We wanted to find the share of Ge replaced by C at which SiGe (Pm) had a density of 3.079 g/cm³, give or take 0.040 g/cm³. For that we ran PET-MAD-S 1.6 in UPET 0.3.1. Only the settings 0, 12.5, 50, 87.5 and 100 % are admissible for the calculations.

At 12.5 %, the starting point, the calculation gave 3.882 g/cm³. Since the result was too high and one run said nothing about the direction, the next run went at 87.5 %. It came out at 3.344 g/cm³. Since the last step had not gone far enough, we went on past it to 100 %. That gave 3.084 g/cm³. This result was close enough to the target of 3.079 g/cm³, and the search ended after three runs.